Volume per atom across crystals of space group P-43m that contain arsenic

Question: which of 13 crystals of space group P-43m that contain arsenic has a volume per atom of 25.05 Å³, within 0.40 Å³? We calculate the volume per atom one candidate at a time, using CHGNet 0.3.0 in the chgnet package. Each candidate comes with a known mean atomic mass, shown here.

<table>
<tr><th>candidate</th><th>mean atomic mass (u)</th></tr>
<tr><td>GaIn3As4</td><td>89.2</td></tr>
<tr><td>In4As3P</td><td>89.4</td></tr>
<tr><td>Al3InAs4</td><td>61.9</td></tr>
<tr><td>AlIn3As4</td><td>83.9</td></tr>
<tr><td>InB3As4</td><td>55.9</td></tr>
<tr><td>Ga3AlAs4</td><td>67.0</td></tr>
<tr><td>In4SbAs3</td><td>100.7</td></tr>
<tr><td>Ga4As3P</td><td>66.8</td></tr>
<tr><td>In4AsN3</td><td>72.0</td></tr>
<tr><td>Ga4Sb3As</td><td>89.9</td></tr>
<tr><td>Ga4SbAs3</td><td>78.2</td></tr>
<tr><td>GaAl3As4</td><td>56.3</td></tr>
<tr><td>Ga4As3N</td><td>64.7</td></tr>
</table>

Earlier results for crystals of space group P-43m that contain arsenic show a trend. Those with a higher mean atomic mass mostly have a larger volume per atom. We use this to guide the choice.

1. We start with In4SbAs3. The result is 31.16 Å³.
2. Since the value is too high, we look for a lower mean atomic mass. Ga4SbAs3 has 78.2 u. It gives 25.33 Å³.

This is the crystal the search was after. It took two runs to find it.